Calculations with PBEsol in Quantum ESPRESSO are used to find a suitable strain along [111] under uniaxial stress for Ge (diamond). The target is a mean nearest-neighbour distance of 2.461 Å. The tolerance is 0.001 Å. The available settings are limited to -2.4, -1.2, 0, +1.2 and +2.4 %.

The first run is at 0 %. It gives 2.458 Å.

The value so far is too low. Since stretching a crystal usually moves its atoms apart, the next setting is taken from the side this points to. That setting is +2.4 %. It gives 2.464 Å.

Fitting a straight line to the last two runs gives an estimate of +1.2 %. The run is made at +1.2 %, the nearest available setting. The result is 2.461 Å.

The result is close enough to the target. The search finishes after three runs.